### Locating a crystal with a given minimum direct gap among crystals that contain germanium

Using SIESTA 5.4.2 with AM05, we calculate the minimum direct gap of 14 crystals that contain germanium, one at a time, looking for a value of 4.82 eV within 0.10 eV. The crystal structures had been relaxed with PBEsol before these calculations were carried out.

Each candidate is listed below together with its mean atomic mass, which is known in advance.

```
candidate         mean atomic mass (u)
GeSn4Te4Se (R3m)                 113.7
Ge2TeSe (R-3m)                    88.0
Ge3TeSeS (P3m1)                   76.1
Si2GeN4 (P2_1/m)                  26.4
Ge3N4 (Fd-3m)                     39.1
Ge2SnSe3 (P3m1)                   83.5
Hf2GeN4 (P2_1/m)                  69.4
Si5Ge6Sn (Pmm2)                   57.9
InAgGe2O6 (R-3)                   46.4
Si3Ge (Cm)                        39.2
Si2GeO6 (C2)                      25.0
GeO2 (rutile)                     34.9
Ge2PNO (Cc)                       41.2
GeSnO4 (P-42_1m)                  42.6
```

To guide the choice, we rely on earlier results for crystals that contain germanium: where the mean atomic mass is higher, the minimum direct gap is mostly smaller.

We start with Hf2GeN4. Its minimum direct gap is calculated to be 1.55 eV.

The value lies below the target, and the next choice is therefore Si2GeO6, with a lower mean atomic mass of 25.0 u. Its result is 4.88 eV.

This crystal meets the requirement, so no further candidates need to be checked.